The search seeks, among 11 crystals of two elements, one with a density of 5.615 g/cm³ to within 0.400 g/cm³, calculating each candidate in turn with PBE in SIESTA.

Each candidate's mean atomic mass, known in advance, is given below.

```
candidate             mean atomic mass (u)
KAg (P4/mmm)                            73
SrCd (CsCl type)                       100
Mg2Ge (antifluorite)                    40
Ru2Mo (I4/mmm)                          99
Co3O4 (Fd-3m)                           34
MoC (rock salt)                         54
Mg3In (Cu3Au type)                      47
NiF2 (P4_2/mnm)                         32
Ag3Au (Cu3Au type)                     130
BaO (rock salt)                         77
FePt5 (P-3m1)                          172
```

For crystals of two elements, earlier results indicate that the density mostly rises with the mean atomic mass: a higher mean atomic mass usually means a higher density. This informs the selection.

1. Calculation begins with Mg3In, whose density is 3.394 g/cm³.
2. Since the value is too low, KAg follows, with its higher mean atomic mass of 73 u. The result is 3.648 g/cm³.
3. To raise the result, Ru2Mo, with a higher mean atomic mass of 99 u, is calculated next: 11.300 g/cm³.
4. A straight line through the last two results puts the target at a mean atomic mass of about 80 u. Of those left, BaO comes nearest (77 u) and gives 5.799 g/cm³.

This crystal is therefore the one sought, and the search ends.